### Crystals that contain silicon: screening by volume per atom

Candidates are 13 crystals that contain silicon. Want volume per atom at 12.6 Å³, within 0.3 Å³. MEAM in LAMMPS 22 Jul 2025, one at a time.

Known mean atomic mass for each candidate:

```
candidate          mean atomic mass (u)
Si5C (Imm2)                        25.4
Si7C (Amm2)                        26.1
SiC (wurtzite)                     20.0
Si2C (P3m1)                        22.7
SiC (zinc blende)                  20.0
Si7C (P3m1)                        26.1
Si3C (Pmn2_1)                      24.1
SiC (Iba2)                         20.0
Si4C (C2/m)                        24.9
Si3C (R3m)                         24.1
Si7C (P-4m2)                       26.1
Si2C3 (I-4m2)                      18.4
Si5C3 (Cm)                         22.1
```

For crystals that contain silicon, a higher mean atomic mass mostly goes with a larger volume per atom. That is from earlier results. We use it to pick the next candidate. Run 1 is SiC (zinc blende). Its volume per atom comes out at 10.4 Å³. Under target, so higher mean atomic mass next. Candidate Si5C3, mean atomic mass 22.1 u. Result: 12.7 Å³. This crystal is the one we wanted. Search done after two runs.